For ZrO2 (P2_1/c), which pressure gives a density of 5.852 g/cm³ within 0.030 g/cm³? Calculations with PBEsol in VASP 6.6.1 decide. Restriction: the setting is limited to 0, 4, 8, 12 and 16 GPa.

Starting at 8 GPa: 6.182 g/cm³.

Result so far: too high. Known relation: pressure raises the density. Next setting accordingly: 0 GPa. Value: 5.856 g/cm³. 5.856 g/cm³ at 0 GPa is within the tolerance. Search finished after two runs.